The aim is to find which of 9 crystals of four elements has an effective electron mass of 0.38 mₑ within 0.02 mₑ. Calculations with PBEsol in GPAW treat the candidates one after the other. All calculations use structures that we first relax with LDA. Earlier calculations give the following values of band gap for the candidates.

| candidate | band gap (eV) |
|---|---|
| ZnCd3Te2Se2 (Cmm2) | 0.55 |
| NaLiTa2O6 (Cmmm) | 2.33 |
| YScAl2O6 (R3) | 4.54 |
| YScInN3 (Imm2) | 1.13 |
| SrTi2PbO6 (Fm-3m) | 1.92 |
| La2SnPbO6 (R3) | 2.56 |
| MgZn2CdO4 (Pm) | 0.69 |
| SiGeSn2O8 (Immm) | 1.70 |
| ScInCu2O4 (C2/m) | 1.23 |

In earlier results for crystals of four elements, crystals with a larger band gap mostly show a larger effective electron mass. The search relies on this trend. The search begins with ScInCu2O4, which yields 0.51 mₑ. The result lies above the target, which points to MgZn2CdO4 with its smaller band gap of 0.69 eV. It yields 0.16 mₑ. From a straight line through the two most recent results, the target corresponds to a band gap of about 1.03 eV. The closest remaining crystal is YScInN3 (1.13 eV), with a result of 0.38 mₑ. We reach the target with YScInN3, at 0.38 mₑ, after three runs in total.